# Picking one crystal from crystals of space group P4_2/mnm by its Debye temperature

Among 11 crystals of space group P4_2/mnm, one with a Debye temperature of 699 K, within 10 K, is sought. Each candidate gets its own PBE calculation in the unnamed plane-wave code.

Each candidate and its volume per atom, computed earlier:

| candidate | volume per atom (Å³) |
|---|---|
| NbO2 | 11.98 |
| Al2MoO6 | 9.86 |
| Li2MnF6 | 10.76 |
| Ti2Sn3O10 | 11.81 |
| TiO2 | 10.65 |
| In2MoO6 | 12.72 |
| GeO2 | 9.75 |
| Ga2MoO6 | 10.71 |
| SiO2 | 8.05 |
| Li2TiF6 | 11.20 |
| SnO2 | 12.58 |

Among crystals of space group P4_2/mnm, a larger volume per atom has mostly gone with a lower Debye temperature in earlier results, so that guides which candidate to try.

1. The search begins with In2MoO6, whose Debye temperature is 471 K.
2. Since the value is too low, Li2TiF6 is tried next for its smaller volume per atom of 11.20 Å³. It gives 454 K.
3. The result for Li2TiF6 moved away from the target, against the rule of thumb, so the volume per atom is not all that counts. The search goes on. To raise the result, the next crystal has a smaller volume per atom: GeO2, at 9.75 Å³. Its calculation gives 703 K.

That matches the target of 699 K within the tolerance. Search done after three runs.